Search over strain along [001] under uniaxial stress for a chosen volume per atom of Ta2NbN3 (Imm2)

A volume per atom of 10.796 Å³, within 0.010 Å³, is targeted for Ta2NbN3 (Imm2) by varying the strain along [001] under uniaxial stress. All runs were made in VASP with PBEsol. Only a fixed set of settings can be used for the runs, namely 0, +1.2, +2.4 and +3.6 %.

Starting at 0 %, the result is 10.652 Å³. The value so far is too low. Since stretching a crystal usually gives it more volume, the next run uses +1.2 %, which gives 10.726 Å³. A linear estimate from the last two runs puts the target at about +2.3 %. The closest setting available, +2.4 %, was used and gives 10.803 Å³. The result is close enough to the target of 10.796 Å³, and three runs were needed in total.